## Finding the pressure that gives YB2 (P6/mmm) a target basal-plane product of resistivity and mean free path

Search for YB2 (P6/mmm): at what pressure is the basal-plane product of resistivity and mean free path equal to 9.5 ×10⁻¹⁶ Ω m², within 0.1 ×10⁻¹⁶ Ω m²? Each run is a PBEsol calculation in the unnamed code. Runs are available only at 0, 3, 6 and 12 GPa.

Run 1 at 3 GPa gives 10.0 ×10⁻¹⁶ Ω m². This is above the target. To find the direction, a second run is made at 6 GPa. It gives 9.9 ×10⁻¹⁶ Ω m². The last step went the right way, but not far enough. The next run is at 12 GPa, further on. It gives 9.5 ×10⁻¹⁶ Ω m². That is close enough to 9.5 ×10⁻¹⁶ Ω m². Search done after three runs.